A crystal with the wanted bulk modulus among crystals that contain calcium

Goal: find which of 10 crystals that contain calcium has a bulk modulus of 201 GPa, within 5 GPa. Candidates are calculated one at a time with MACE-MPA-0+D3(BJ) in MACE 0.3.16. The table lists the volume per atom of each candidate as obtained in earlier calculations.

```
candidate,volume per atom (Å³)
CaAlGa3O7 (P1),13.4
Ba2CaTi3O9 (P-3m1),12.4
Ca2ZrPbO6 (P4/mmm),14.6
BaCaTi2O6 (Fm-3m),12.2
CaSn3Se3S (Pm-3m),25.9
Ca6Si2SO (C2/m),23.5
Ca2ScNbO6 (Pmm2),13.5
CaS (rock salt),22.5
CaCdSn2O6 (R3),13.4
CaZrAl2O6 (P4/mmm),9.8
```

In earlier results for crystals that contain calcium, the bulk modulus is mostly lower where the volume per atom is larger. This is used to pick candidates.

The first calculation, for Ca2ScNbO6, gives 106 GPa.

Too low. We move to a smaller volume per atom and take CaZrAl2O6 (9.8 Å³), which gives 200 GPa.

This crystal fits the target within tolerance, so the search stops here.